We want the pressure at which Cu2ZnSnSe4 (I-4) has a mean nearest-neighbour distance of 2.4811 Å. A deviation of up to 0.0010 Å is acceptable. The calculations use PBE in CP2K 2026.2. Only the settings 0, 0.5, 1 and 2 GPa are open to us.

The search starts at 1 GPa, which gives 2.4663 Å. So far the value is too low. We know that pressure usually brings the atoms closer together. The search therefore moves to 0.5 GPa. The result is 2.4735 Å. By a linear estimate, the target lies at about -0.03 GPa. The nearest setting available is 0 GPa, which yields 2.4811 Å. The result is close enough to 2.4811 Å. The search is complete after three runs.

The runs above are summarized in the table below. They appear in the order in which they were made.

```
pressure (GPa)	mean nearest-neighbour distance (Å)
1	2.4663
0.5	2.4735
0	2.4811
```